We ask which of 9 crystals of space group P3m1 has a minimum direct gap of 1.382 eV, within 0.050 eV, and calculate the minimum direct gap one candidate at a time with PBE in FLEUR. A relaxation with PBEsol precedes these calculations and fixes the structures. We start from the mean atomic mass, which the table gives for each candidate.

```json
[
  {"candidate": "AlIn2As3", "mean atomic mass (u)": 80},
  {"candidate": "Li3Ag3BrCl5", "mean atomic mass (u)": 50},
  {"candidate": "La2AsN", "mean atomic mass (u)": 92},
  {"candidate": "AlIn2N3", "mean atomic mass (u)": 50},
  {"candidate": "B3SbAs2", "mean atomic mass (u)": 51},
  {"candidate": "AlIn2P3", "mean atomic mass (u)": 58},
  {"candidate": "AlGaInAs3", "mean atomic mass (u)": 73},
  {"candidate": "Cd3SeS2", "mean atomic mass (u)": 80},
  {"candidate": "Mg2ZnCdS4", "mean atomic mass (u)": 44}
]
```

The choice follows a trend in earlier results for crystals of space group P3m1: a higher mean atomic mass usually comes with a smaller minimum direct gap.

The first candidate is AlIn2As3, and its minimum direct gap comes out as 0.243 eV.

The value falls short, so we move to Mg2ZnCdS4, with a lower mean atomic mass of 44 u. It returns 2.014 eV.

A linear estimate from the last two results suggests a mean atomic mass of about 57 u. Among those left, AlIn2P3 is nearest, at 58 u. Its result is 1.258 eV.

From a linear estimate, the target lies at a mean atomic mass of about 56 u. Among the candidates left, B3SbAs2 is closest with 51 u, giving 1.543 eV.

After four runs, the search ends without a match. The results so far and the search rule place the mean atomic mass of the wanted crystal between 51 u and 58 u, yet none of the untried candidates falls in that range. The closest result belongs to AlIn2P3, at 1.258 eV.